The question is which of 11 crystals of space group P4/mmm reaches a mean nearest-neighbour distance of 2.485 Å within 0.020 Å. Calculations with PBEsol in VASP 6.6.1 address one candidate at a time.

Candidates and their known mean atomic mass:

| candidate | mean atomic mass (u) |
|---|---|
| Mg4SiPb | 55.42 |
| Y3Zn2Cu | 76.84 |
| MgZnAu6 | 158.94 |
| Ga2SbP | 73.05 |
| MnAl2Co | 41.96 |
| NaInICl | 75.04 |
| WSO2 | 61.97 |
| Al3Cu2Ir | 66.71 |
| Al2NiRu | 53.43 |
| Fe4Ni3Pt | 74.32 |
| La6MgInC2 | 99.66 |

For crystals of space group P4/mmm, earlier results indicate that mean atomic masses and mean nearest-neighbour distances mostly rise together. Candidates are chosen accordingly.

1. Starting with Y3Zn2Cu, the calculation gives 3.005 Å.
2. Too high. Next is MnAl2Co, with the lower mean atomic mass of 41.96 u, giving 2.482 Å.

This is the crystal that was sought. The search ends.